This search asks at which strain along [001] under uniaxial stress the band gap of Al3GaAs2P2 (Pm) reaches 1.14 eV, within 0.01 eV. LDA calculations in GPAW answer it. The calculations start from structures already relaxed with PBEsol. Runs exist only at the following settings: 0, +0.8, +1.6 and +2.4 %.

At +1.6 %, the first calculation yields 1.12 eV. That is too low, and one run does not show which way to go, so a second run follows at +2.4 %. It gives 1.07 eV. That step points the wrong way, so we try +0.8 %, on the other side, and obtain 1.17 eV. No setting meets the target. The results at +0.8 % and +1.6 %, two neighbouring settings, bracket 1.14 eV, but neither lies within the tolerance. The closest is +1.6 %, with 1.12 eV, and a straight line between the two results reaches the target at about +1.28 %.

The following table records all runs from this section in the order they ran.

\begin{tabular}{lr}
\hline
strain (\%) & band gap (eV) \\
\hline
1.6 & 1.12 \\
2.4 & 1.07 \\
0.8 & 1.17 \\
\hline
\end{tabular}